Using VASP with PBEsol, the search determines the biaxial strain in the (100) plane at which the density of Si3Ge3N8 (Pm) equals 4.344 g/cm³, within a tolerance of 0.004 g/cm³. Runs are possible only at the following settings: -1.5, -1, -0.5 and 0 %.

The first run, at 0 %, gives 4.316 g/cm³. The value obtained so far is too low. Because stretching a crystal usually lowers its density, the search moves to -0.5 %, which gives 4.343 g/cm³. The value is close enough to the target, and the workflow ends the search at this point.